At which pressure does Si2Ge (Imm2) have a lattice parameter a of 3.8851 Å, within 0.0010 Å? This is determined with r2SCAN calculations in VASP. Calculations can be set up at 0, 0.5, 1 and 2 GPa and at no other settings.

At 0 GPa, the result is 3.8987 Å. The current value is too high, and pressure usually shortens the lattice parameters. The search therefore moves to 1 GPa. The result there is 3.8848 Å. With this result inside the tolerance, the search ends. It took two runs.